Using VASP 6.6.1 with PBEsol, we searched for the biaxial strain in the (0001) plane that brought the density of Co2Pd (CdI2 type) to 10.63 g/cm³, within a tolerance of 0.02 g/cm³. Only the settings -3, -2, -1 and 0 % were available for the calculations.

The starting point was 0 %, with a result of 10.35 g/cm³. The value obtained so far was too low. Since stretching a crystal usually lowers its density, the search moved to -2 %, which gave 10.64 g/cm³. This value fell within the tolerance, so the search was concluded after two runs.